## Locating the biaxial strain in the (0001) plane at which MnBe2 (P6_3/mmc) attains a given mean nearest-neighbour distance

The aim was to find the biaxial strain in the (0001) plane for which MnBe2 (P6_3/mmc) has a mean nearest-neighbour distance of 2.164 Å, to a tolerance of 0.001 Å. Calculations were carried out with PBE in VASP. Runs are available at -0.8, 0, +0.8 and +1.6 % and at no other settings.

The first run was performed at 0 % and gave 2.160 Å. It is known that stretching a crystal usually moves its atoms apart. With the current value too low, the search moved to +1.6 %, where the result was 2.174 Å. From a linear estimate through the last two runs, the target should be reached at roughly +0.46 %. At +0.8 %, the closest accessible setting, the value was 2.167 Å. Although the target of 2.164 Å is bracketed by the results for 0 % and +0.8 %, two neighbouring settings, neither lies within the tolerance, so the search stops without a match. The closest result is 2.167 Å, obtained with +0.8 %. Interpolating linearly, the target would be reached at roughly +0.46 %.

The table below lists all runs described above in the order in which they were carried out.

```json
[
  {"strain (%)": 0, "mean nearest-neighbour distance (Å)": 2.160},
  {"strain (%)": 1.6, "mean nearest-neighbour distance (Å)": 2.174},
  {"strain (%)": 0.8, "mean nearest-neighbour distance (Å)": 2.167}
]
```